For GaInO3 (P6_3/mmc), the strain along [0001] under uniaxial stress giving a density of 6.706 g/cm³ (within 0.004 g/cm³) is determined by PBEsol calculations in VASP 6.6.1. Results can be obtained for -1.6, -0.8, 0, +0.8 and +1.6 %, but not for intermediate or other settings.

We start at −0.8 % and obtain 6.691 g/cm³. The current value is too low, and stretching a crystal usually lowers its density. The search therefore moves to −1.6 %, which yields 6.709 g/cm³. The result meets the target of 6.706 g/cm³ within tolerance, so the search stops here, after two runs. Between the runs, the interpolated setting for exactly 6.706 g/cm³ is about −1.467 %.